# Search over biaxial strain in the (0001) plane for a target in-plane stress of Cs6Cl4O (R-3c)

The question is which biaxial strain in the (0001) plane brings the in-plane stress of Cs6Cl4O (R-3c) to −0.215 GPa within 0.040 GPa. It is answered by runs with PBE in Quantum ESPRESSO 7.5. Runs are possible only at -2, -1, +1 and +2 %.

The search starts at +1 %. The result is 0.196 GPa.

So far the value is too high. It is known that more stretching needs more tensile stress. This points to −1 % as the next setting. The result is −0.216 GPa.

The result is close enough to the target. No further runs are needed.